Target: a longitudinal speed of sound of 5.71 km/s, within 0.06 km/s. Candidates: 14 crystals that contain vanadium. Each is calculated in turn with SevenNet-0, using SevenNet. Each candidate's mean atomic mass, known in advance, is given below.

| candidate | mean atomic mass (u) |
|---|---|
| Hf2Ti2VN5 (R3m) | 57.37 |
| HfVN2 (P4/mmm) | 64.36 |
| ZrVSi4 (P2/c) | 42.42 |
| TaVSi4 (C2/m) | 57.37 |
| TaVN2 (Amm2) | 64.98 |
| HfVB2 (P4/mmm) | 62.76 |
| HfVMoC2 (R3m) | 69.88 |
| Ta3V2N5 (P-6m2) | 71.48 |
| TiVSi4 (F222) | 35.19 |
| NbVSn2O8 (Immm) | 42.44 |
| V6CN2 (P-31m) | 38.41 |
| VMnAlB2 (Amm2) | 30.90 |
| Ti2V2Mn2FeCo (P4mm) | 52.78 |
| Nb2VCN2 (P-3m1) | 46.13 |

For crystals that contain vanadium, a higher mean atomic mass has mostly gone with a lower longitudinal speed of sound in earlier results, and the choice follows this.

Starting with TiVSi4, the calculation gives 7.54 km/s. The result is above the target. A higher mean atomic mass is needed, so HfVMoC2 (69.88 u) comes next and gives 6.03 km/s. Too high, so next a crystal with a higher mean atomic mass: Ta3V2N5, at 71.48 u. It gives 5.72 km/s. With this result the target 5.71 km/s is met, and this crystal is the answer.